Task: find the biaxial strain in the (0001) plane at which the band gap of Ge3N4 (P6_3/m) reached 1.996 eV, within 0.020 eV. Calculations were run with PBEsol in VASP 6.6.1. Settings available for the runs: -0.5, 0, +0.5 and +1 %. Nothing in between could be run.

A first calculation at 0 % gave 2.106 eV. Too high. With only one point the direction was not known, so a second run followed at +1 %, giving 1.884 eV. A straight line through the last two runs reached the target at about +0.50 %. The nearest available setting was +0.5 %, which gave 1.998 eV. This result was close enough to the target of 1.996 eV, within the tolerance, and the search was finished.